Among 13 crystals of three elements, which one reaches a formation energy of −0.87 eV/atom, to within 0.09 eV/atom? Candidates are calculated one by one with PBEsol in VASP 6.6.1. Below, the candidates are listed with their mean nearest-neighbour distance, taken from earlier calculations.

| candidate | structure | mean nearest-neighbour distance (Å) |
|---|---|---|
| ZrNbO4 | Pc | 2.0564 |
| Co6PdIr3 | Pm | 2.5011 |
| CuAgSn | I4mm | 2.7425 |
| TaMoN | P4/nmm | 2.1686 |
| MgZn5S6 | Pmm2 | 2.3297 |
| Mg2CdAs2 | P-4m2 | 2.6874 |
| Pt2WTe6 | C2/m | 2.6870 |
| AlInTe2 | I4/mcm | 2.8216 |
| VW2N3 | Immm | 2.0751 |
| AlNi2As | Pmc2_1 | 2.3365 |
| HfTiC | Cmmm | 2.1595 |
| K6CO | P-6m2 | 2.8378 |
| ZrGe3O8 | Pm | 1.8133 |

For crystals of three elements, earlier results suggest that a larger mean nearest-neighbour distance mostly goes with a higher formation energy, and the choice of candidates follows this.

Starting with CuAgSn, the formation energy is 0.07 eV/atom.

The result is above the target. I turn to a crystal with a smaller mean nearest-neighbour distance, AlNi2As (2.3365 Å), which gives −0.44 eV/atom.

The last two results, on a straight line, call for a mean nearest-neighbour distance near 1.9942 Å. ZrNbO4 comes closest with 2.0564 Å and gives −3.04 eV/atom.

A straight line through the last two results puts the target at a mean nearest-neighbour distance of about 2.2902 Å. Of those left, MgZn5S6 comes nearest (2.3297 Å). It gives −0.91 eV/atom.

That matches the target of −0.87 eV/atom, and the search stops after four runs.